# Looking through crystals of space group I4/mmm that contain oxygen for the right elastic constant C33

Among 14 crystals of space group I4/mmm that contain oxygen, I'm looking for one whose elastic constant C33 comes to 98.8 GPa, within 8.0 GPa. Method: PBEsol in Quantum ESPRESSO, one candidate per run.

From earlier calculations, the formation energy of each candidate is already known:

```
candidate  formation energy (eV/atom)
K2HgO2                        -1.1263
AlO                           -2.3679
Cs2HgO2                       -1.1086
Sr2TiO4                       -3.1759
BaO2                          -1.9644
Na2HgO2                       -1.1127
InO                           -1.3968
K2SrNb2O7                     -2.7252
Mg2HgO3                       -1.7543
Sr3Al2O6                      -3.0016
Ti2N2O                        -2.0637
Rb2HgO2                       -1.0931
Zr2N2O                        -2.2258
Mg2ZnO3                       -2.3161
```

Among crystals of space group I4/mmm that contain oxygen, a higher formation energy has mostly gone with a lower elastic constant C33 in earlier results, so the search uses that as a guide.

1. Starting with K2SrNb2O7, the calculated elastic constant C33 is 137.3 GPa.
2. Too high. Going to a higher formation energy, I picked Mg2ZnO3 (-2.3161 eV/atom), which gives 283.2 GPa.
3. With Mg2ZnO3, the result moved off target despite its formation energy. The search goes on. To bring the result down, a crystal with a higher formation energy is chosen, namely Rb2HgO2 at -1.0931 eV/atom, and it yields 79.7 GPa.
4. A straight line through the last two results puts the target at a formation energy of about -1.2079 eV/atom. Among the remaining candidates, K2HgO2 comes nearest, at -1.1263 eV/atom. It gives 103.0 GPa.

That is the one. Finished after four runs.